**Finding the biaxial strain in the (0001) plane for a target mean nearest-neighbour distance in MgZnO2 (P3m1)**

At which biaxial strain in the (0001) plane does the mean nearest-neighbour distance of MgZnO2 (P3m1) come to 1.994 Å? The answer is found by calculations with PET-OMAD-S in UPET 0.3.1. A deviation of up to 0.001 Å is accepted. Runs are possible only at the following settings: 0, +1.2, +2.4 and +3.6 %.

At 0 %, the first run gives 1.973 Å.
The current value is too low. It is known that stretching a crystal usually moves its atoms apart. The search therefore moves to +1.2 %, which gives 1.982 Å.
Fitting a straight line to the last two runs gives an estimate of +2.8 %. The run is made at +2.4 %, the nearest available setting. The result is 1.990 Å.
The last step went in the right direction but not far enough. The next run goes further, to +3.6 %. It gives 1.994 Å.
The target of 1.994 Å is reached within the tolerance. The search stops after four runs.

Each run of the workflow has one row in the table below. The rows keep the order of the runs.

```
strain (%),mean nearest-neighbour distance (Å)
0,1.973
1.2,1.982
2.4,1.990
3.6,1.994
```